### Search among crystals that contain sulfur for a target band gap

The band gap of 9 crystals that contain sulfur is calculated one by one with HSE06 in VASP until one comes to 2.254 eV within 0.090 eV. All crystal structures are those relaxed with PBE before the present runs. Each candidate with its known mean atomic mass:

| candidate | structure | mean atomic mass (u) |
|---|---|---|
| Zr2HfTiS8 | I-42m | 55.4 |
| ZnBeS2 | P-4m2 | 34.6 |
| Li2Sb2Se3S | Pm | 65.8 |
| HfSO | half-Heusler | 75.5 |
| Cd4Te2SeS | Pmm2 | 102.0 |
| MgCdSeS | Pmm2 | 61.9 |
| Zn3Cd3Te2Se2S2 | Pc | 84.2 |
| LiTaS2 | P6_3/mmc | 63.0 |
| AlInCu2S4 | P-3m1 | 49.6 |

In earlier results for crystals that contain sulfur, those whose mean atomic mass is higher mostly have a smaller band gap. The selection follows this rule, restricted to crystals that contain sulfur. First candidate: Cd4Te2SeS, giving 0.000 eV. This is too low, so a crystal with a lower mean atomic mass is next: Li2Sb2Se3S, with 65.8 u. It gives 0.343 eV. The next candidate, ZnBeS2, has a lower mean atomic mass of 34.6 u and gives 4.156 eV. Drawing a straight line through the last two results gives a mean atomic mass near 50.2 u. AlInCu2S4, with 49.6 u, is the closest left and gives 2.237 eV. The search stops here, since this crystal meets the target. Total: four runs.